**Matching a required band gap within a set of crystals that contain oxygen**

Among 15 crystals that contain oxygen, we look for one whose band gap is 3.70 eV, to within 0.10 eV. Each candidate is calculated in turn with PBEsol, using GPAW 26.7.0. The following table gives, for each candidate, the formation energy obtained in earlier calculations.

```
candidate,structure,formation energy (eV/atom)
CoPtSeO,R3m,-0.32
InCuSnO4,Imma,-1.23
HfTiSO,P3m1,-1.92
BaSrTi2O6,I4mm,-3.20
CdO,P6_3mc,-1.00
Co2CuPdO4,P2/m,-0.88
Ba3Zr2TiO9,P4/mmm,-3.30
Ba3Zr2SnO9,P-3m1,-3.04
BaSr2Ti3O9,Cmmm,-3.22
CuPtSeO,R3m,-0.14
Ge3SnO8,Cmmm,-1.73
ZnCdSi2O6,Cm,-2.01
GePbCO,R3m,0.30
HfGeO4,Pc,-2.62
Ca8Bi3AsO2,Amm2,-1.61
```

For crystals that contain oxygen, previous results indicate that the formation energy and the band gap tend to move in opposite directions, those with a higher formation energy mostly having a smaller band gap. We use this to pick candidates.

We begin with Ba3Zr2SnO9 and obtain 3.89 eV. Too high. Following the rule of thumb, we choose ZnCdSi2O6, whose formation energy of -2.01 eV/atom is higher, and find 1.42 eV. Since the value is too low, the next candidate is HfGeO4, with a lower formation energy of -2.62 eV/atom. Its result is 3.65 eV. Its result lies within the tolerance of the target, so this is the crystal sought, found after three runs.